I search 13 crystals of space group Cm for a minimum direct gap of 2.03 eV, allowing 0.10 eV. One candidate at a time, I compute the minimum direct gap with RPBE in GPAW 26.7.0. The structures used here had already been relaxed with PBE.

Below is the mean atomic mass of every candidate, known before the search.

| candidate | mean atomic mass (u) |
|---|---|
| Al3Ga2InN6 | 34.94 |
| AlGa3O6 | 33.21 |
| YScAlInN4 | 41.46 |
| GaInO3 | 46.51 |
| SiGe2SnS5 | 50.26 |
| ZnCdSn4O6 | 62.39 |
| Sc3InO6 | 34.57 |
| Al2GaAsP2 | 43.43 |
| Sc2TiSiO7 | 25.26 |
| AlGa2InSe6 | 75.51 |
| YGa2InO6 | 43.92 |
| ZrHfPb2O6 | 78.01 |
| Si2Ge | 42.93 |

Among crystals of space group Cm, a higher mean atomic mass has mostly gone with a smaller minimum direct gap in earlier results, and this guides my choice.

I start with YScAlInN4, whose minimum direct gap comes out as 1.68 eV.

The result is below the target. Next I try Sc3InO6, whose mean atomic mass is lower (34.57 u), and obtain 3.67 eV.

Too high. I move to a higher mean atomic mass and choose Al3Ga2InN6 (34.94 u), which gives 2.02 eV.

The result is within the tolerance, so this is the crystal I wanted.